The question was at which biaxial strain in the (001) plane the density of Co2C (Pnnm) would reach 7.683 g/cm³, within 0.020 g/cm³. Calculations with PBE in VASP were used to answer it. No settings other than 0, +1.2, +2.4 and +3.6 % could be used for the runs.

At 0 %, the first calculation yielded 7.896 g/cm³. The value obtained so far was too high. Since stretching a crystal usually lowers its density, the next run used +1.2 %, which gave 7.790 g/cm³. The last two runs, joined by a straight line, pointed to about +2.4 %. The next run was therefore made at +2.4 %, the nearest setting available, and gave 7.684 g/cm³. This result met the target of 7.683 g/cm³ within the tolerance, which ended the search after three runs.

The runs described above are listed in the table below in the order in which they were carried out.

| strain (%) | density (g/cm³) |
|---|---|
| 0 | 7.896 |
| 1.2 | 7.790 |
| 2.4 | 7.684 |